Among 10 crystals of space group Pmm2 that contain phosphorus, one with an estimated Vickers hardness of 3.9 GPa, within 0.1 GPa, was searched for by calculating candidates one by one with MACE-MPA-0 in MACE 0.3.16. As a starting point, the following table gives the formation energy of each candidate from earlier calculations.

| candidate | formation energy (eV/atom) |
|---|---|
| Al2In2SbAs2P | −0.30 |
| Ga4SbAs2P | −0.30 |
| AlGaSbP | −0.29 |
| Ga2In2SbAs2P | −0.23 |
| GaIn3P4 | −0.27 |
| Al3SbAsP | −0.39 |
| Al4SbAs2P | −0.41 |
| Ga3InSbAs2P | −0.28 |
| In4SbAs2P | −0.20 |
| Al3InSbAs2P | −0.35 |

Earlier results for crystals of space group Pmm2 that contain phosphorus show that those with a higher formation energy mostly have a lower estimated Vickers hardness, and this trend guided the choice of candidates.

We began with Al3InSbAs2P, whose estimated Vickers hardness comes out as 4.4 GPa.

Being too high, the value calls for a higher formation energy. For Al2In2SbAs2P, with −0.30 eV/atom, the result is 4.1 GPa.

Following the linear estimate of about −0.27 eV/atom for the formation energy, the next candidate was GaIn3P4 (−0.27 eV/atom), which yields 4.7 GPa.

This step, to GaIn3P4, went against the rule of thumb, indicating that the formation energy alone does not decide. The search was continued. With the value above the target, we turned to In4SbAs2P, whose formation energy is higher at −0.20 eV/atom, giving 3.1 GPa.

Assuming a linear relation between the last two points, the target corresponds to a formation energy of roughly −0.24 eV/atom. Among the candidates left, Ga2In2SbAs2P is closest at −0.23 eV/atom, and it yields 3.9 GPa.

The search among crystals stopped here, with the sought crystal identified after five runs.